Here there are 14 films that contain magnesium, and the goal is the one whose electron affinity comes to 2.6 eV, within 0.1 eV. Each candidate is calculated separately with LDA, using VASP.

Each candidate's band gap is already known from earlier calculations, and the table below lists them:

```
candidate         crystal structure                     film  band gap (eV)
MgHgS2(11-20)                   R3m                    6.1 Å           1.75
MgSnSeS(11-20)                  R3m                    3.9 Å           2.20
MgSnN2(11-20)                   R3m                    8.4 Å           0.16
Mg4CdO5(010)                   Immm                    8.6 Å           2.25
Mg2ZnCdO4(11-20)               P3m1                    4.9 Å           1.84
Mg2SO(001)                        –    8 Å, S at the surface           0.40
MgSnO3(0001)                    R-3                    4.6 Å           3.23
MgZn3O4(11-20)                 P3m1                    4.8 Å           1.86
MgGeN2(100)                  Pna2_1                    5.5 Å           1.52
Mg4Se3S(11-20)                  R3m                    6.2 Å           2.62
MgZn4S5(11-20)                  R3m                    3.8 Å           2.73
MgCd3O4(110)                      –  14 Å, Mg at the surface           0.39
Mg3ZnO4(11-20)                 P3m1                    6.4 Å           2.37
Mg2Ge(110)             antifluorite                   13.5 Å           0.35
```

What guides the choice is a trend in earlier results for films that contain magnesium: where the band gap is larger, the electron affinity is mostly smaller.

First up is MgSnSeS(11-20), which gives 3.2 eV. The value lies above the target. A crystal with a larger band gap should help, so MgSnO3(0001) (3.23 eV) is next, giving 2.6 eV. That settles it: this crystal is the one we were looking for.